To find which of 14 crystals that contain niobium reaches a mean nearest-neighbour distance of 2.26 Å to within 0.03 Å, candidates were calculated in turn using r2SCAN+D3(BJ) as implemented in the unnamed code. The candidates are listed below together with their known mean atomic masses.

| candidate | structure | mean atomic mass (u) |
|---|---|---|
| NbTeSe | P-3m1 | 99.8 |
| TaNbS4 | P2/m | 67.0 |
| NbMoSe2S2 | Pm | 68.5 |
| NbF5 | I4/m | 31.3 |
| NaNbO3 | R-3 | 32.8 |
| HfTaNbC3 | Imm2 | 81.4 |
| Nb2W2Se7S | P3m1 | 94.9 |
| NbAl4Mo | P2 | 49.5 |
| Nb2S5 | Pmmn | 49.4 |
| NbP2 | P6/mmm | 51.6 |
| NbSe2 | P6_3/mmc | 83.6 |
| NbWS4 | P-6m2 | 67.5 |
| TiNbCN | P4/mmm | 41.7 |
| NaLiNb2O6 | R3 | 31.2 |

For crystals that contain niobium, earlier calculations indicate that the mean nearest-neighbour distance is mostly larger where the mean atomic mass is higher. The search made use of this.

1. For NaLiNb2O6, the first crystal calculated, the mean nearest-neighbour distance is 1.95 Å.
2. This is too low, so a crystal with a higher mean atomic mass is taken next: NbP2, with a mean atomic mass of 51.6 u. It gives 2.52 Å.
3. Drawing a straight line through the last two points suggests a mean atomic mass of roughly 42.3 u, and TiNbCN, at 41.7 u, is the closest candidate left. Its value is 2.16 Å.
4. The straight line connecting the two most recent results reaches the target at a mean atomic mass of about 44.4 u, so Nb2S5, with 49.4 u, is calculated next. It gives 2.26 Å.

This crystal is therefore the one that was sought, and the search ended there.